Picking a crystal with a set formation energy from crystals of space group I4/mmm that contain oxygen

The question is which of 9 crystals of space group I4/mmm that contain oxygen has a formation energy of -1.4741 eV/atom, within 0.0500 eV/atom. The formation energy is calculated with PBEsol in VASP, one candidate at a time. For each candidate, the volume per atom is available from earlier calculations:

| candidate | volume per atom (Å³) |
|---|---|
| Ca2Eu2As2O | 22.78 |
| Hf2Pb3O7 | 14.64 |
| Ba4As2O | 32.49 |
| Ba2CuWO6 | 13.21 |
| Zr2TiO6 | 10.30 |
| Ba4TiTa2FeO12 | 13.21 |
| Li2Ta2PbO7 | 11.86 |
| V2O5 | 15.22 |
| La2BiO2 | 22.82 |

The choice is guided by a trend seen in earlier results for crystals of space group I4/mmm that contain oxygen: a larger volume per atom mostly goes with a higher formation energy. A first run on Li2Ta2PbO7 yields -2.5151 eV/atom. To bring the value up, La2BiO2 is next, as its volume per atom is larger (22.82 Å³). The result is -2.7607 eV/atom. Here La2BiO2 breaks the rule of thumb, moving away from the target, so more than volume per atom matters. With the last result too low, Ba4As2O follows (volume per atom 32.49 Å³, which is larger), and it gives -1.5008 eV/atom. Close enough: this is the crystal that was wanted.